Using SevenNet-0 in SevenNet 0.13.0, the Debye temperature is calculated candidate by candidate until one of the 10 crystals of space group Pmn2_1 comes within 7.00 K of 158.65 K. Each candidate's mean nearest-neighbour distance comes from earlier calculations and is shown in the following table.

\begin{tabular}{lr}
\hline
candidate & mean nearest-neighbour distance (Å) \\
\hline
TaIrO4 & 1.970 \\
InNi2Sb & 2.588 \\
CoIrSi2 & 2.358 \\
GaPt2Sb & 2.623 \\
ZnCd2TeSeS & 2.574 \\
Mg2TeSe & 2.657 \\
Tl2Ag2AsCl & 2.677 \\
TaNbO4 & 2.004 \\
PdPtSi2 & 2.446 \\
PbSO4 & 1.661 \\
\hline
\end{tabular}

Guided by earlier results for crystals of space group Pmn2_1, the search assumes that a larger mean nearest-neighbour distance mostly means a lower Debye temperature. The search begins with InNi2Sb, which gives 186.03 K. Since the value is above the target, a candidate with a larger mean nearest-neighbour distance is chosen: Tl2Ag2AsCl, at 2.677 Å. Its result is 93.48 K. A linear estimate from the last two results gives a mean nearest-neighbour distance of about 2.614 Å. With 2.623 Å, GaPt2Sb is the closest of the remaining crystals, and it yields 155.21 K. Here the search is complete. This is the crystal that matches 158.65 K.